Which of 12 crystals that contain sulfur has a shear modulus of 27.19 GPa, within 0.60 GPa? The shear modulus is calculated one candidate at a time with PET-OMat-S+D3(BJ) in UPET.

Earlier calculations provide the volume per atom for all candidates. They are listed here.

```
candidate,structure,volume per atom (Å³)
Zr3HfSi4S4,I4mm,16.4
Mo4Te4Se3S,P3m1,21.6
HfSnS4,Imma,22.7
Zn2HgSe2S,Imm2,23.6
Ga5InSe4S2,Cm,24.3
Bi4TeSe2S3,Cm,27.8
Zn3CdTe2SeS,P3m1,26.0
ZrSn3S8,P2/m,22.5
Zr4Se3S5,P3m1,22.8
Al4Se3S,Cm,23.7
GeSeS,Pc,24.6
Sc2Sb2Te3S3,Cm,26.6
```

The choice is guided by earlier results for crystals that contain sulfur. In these, the shear modulus is mostly lower where the volume per atom is larger.

Ga5InSe4S2 is calculated first. The shear modulus is 17.98 GPa. This is too low. A crystal with a smaller volume per atom is next: Zr4Se3S5, with 22.8 Å³. It gives 27.26 GPa. That is within the tolerance, so this crystal is the one sought. The search took two runs.